Suppose we want the mean nearest-neighbour distance of SiGeSn2 (P3m1) to be 2.574 Å, within 0.006 Å. At which share of Si replaced by Pb does this happen? We find out through calculations with PET-OMAD-S, run in UPET. Only 0, 25, 50, 75 and 100 % are available as settings for the runs, and any answer must be chosen from among them.

Our first calculation, at 100 %, yields 2.727 Å.

Since the first run sat at the edge of the available settings and its value was too high, all remaining candidates lie on one side. Of these, 50 % comes next, and it gives 2.610 Å.

A straight line through the last two runs reaches the target at about 35 %. The nearest setting available is 25 %, and it gives 2.592 Å.

That step helped, though not enough. Going further, to 0 %, we get 2.576 Å.

The result lies within the tolerance, which means the search is finished. Reaching 2.574 Å took four runs.